The question is which of 13 films that contain calcium has an ionisation energy of 7.1 eV, within 0.2 eV. The ionisation energy is calculated with PBE in SIESTA, one candidate at a time. These values rest on structures relaxed with PBEsol. Below is the band gap of each candidate, taken from earlier calculations.

\begin{tabular}{lrrr}
\hline
candidate & crystal structure & film & band gap (eV) \\
\hline
Ca2NCl(11-20) & R-3m & 5.4 Å & 0.697 \\
CaMg2Sb2(0001) & P-3m1 & 7.5 Å & 1.530 \\
Ca3AsN(001) & Pnma & 13.3 Å & 0.880 \\
Sr2Ca2SiGe(100) & Pmn2\_1 & 9.8 Å & 0.488 \\
Ca2Sb(100) & I4/mmm & 4.7 Å & 0.434 \\
CaMoO4(001) & I4\_1/a & 11.3 Å & 3.210 \\
CaMgO2(10-10) & R-3m & 5.5 Å & 2.397 \\
CaMgSi(010) & Pnma & 8.8 Å & 0.345 \\
SrCaSi(010) & Pnma & 9.8 Å & 0.601 \\
Ca4Sb2Se(11-20) & P-6m2 & 7.4 Å & 0.778 \\
CaAl2Si2(11-20) & P-3m1 & 4.1 Å & 0.709 \\
SrCaTi2O6(100) & I-42m & 8.1 Å & 2.485 \\
Ca3BN3(110) & P4/mmm & 12.5 Å & 0.869 \\
\hline
\end{tabular}

The choice of candidates rests on earlier results for films that contain calcium: those with a larger band gap mostly have a higher ionisation energy.

The search begins with CaMgSi(010), whose ionisation energy is 2.9 eV. Below the target. CaMgO2(10-10) has a larger band gap, 2.397 eV, and gives 4.1 eV. Too low. I moved to a larger band gap with CaMoO4(001) (3.210 eV), which gives 7.2 eV. This crystal is the one being sought, so the search ends after three runs.